Reaching a chosen uniaxial stress in SiGeO4 (Cmmm) by adjusting strain along [100] under uniaxial stress

Our aim is to tune the strain along [100] under uniaxial stress until the uniaxial stress of SiGeO4 (Cmmm) equals 5.9 GPa within 1.0 GPa, with every step computed using PBEsol in the unnamed plane-wave code. The settings available for the runs are limited to -2.4, -1.2, +1.2 and +2.4 %.

The first run, at -1.2 %, gives -6.1 GPa. The result up to this point is too low. It is known that more stretching needs more tensile stress, so the setting has to be shifted accordingly, and with +1.2 % the calculation gives 5.5 GPa. With this result inside the tolerance, the search stops, having taken two runs in total.